We have 12 crystals of space group P-6m2 that contain ruthenium, and we want the one whose density comes to 18.53 g/cm³, give or take 0.50 g/cm³. Each candidate gets its own PBE calculation in VASP 6.6.1. The table below gives the mean atomic mass of each candidate, which we know in advance.

```json
[
  {"candidate": "RuMo3", "mean atomic mass (u)": 97.23},
  {"candidate": "Ru5B3", "mean atomic mass (u)": 67.22},
  {"candidate": "Al4GaRu2", "mean atomic mass (u)": 54.26},
  {"candidate": "Ti2Ru", "mean atomic mass (u)": 65.60},
  {"candidate": "Ir2Ru", "mean atomic mass (u)": 161.84},
  {"candidate": "AlRu7", "mean atomic mass (u)": 91.81},
  {"candidate": "Ti4RuC", "mean atomic mass (u)": 50.76},
  {"candidate": "Ir3Ru2", "mean atomic mass (u)": 155.76},
  {"candidate": "NbRu3C", "mean atomic mass (u)": 81.63},
  {"candidate": "LiRuPb", "mean atomic mass (u)": 105.07},
  {"candidate": "MgRuO", "mean atomic mass (u)": 47.12},
  {"candidate": "IrRu5", "mean atomic mass (u)": 116.26}
]
```

For crystals of space group P-6m2 that contain ruthenium, earlier results suggest that a higher mean atomic mass mostly goes with a higher density. That tells us which candidate to try. We start with NbRu3C, and its density comes out as 9.68 g/cm³. This is below the target. The next crystal is Ir3Ru2, whose mean atomic mass of 155.76 u is higher. It gives 18.10 g/cm³. That settles it: this is the crystal we were looking for, found after two runs.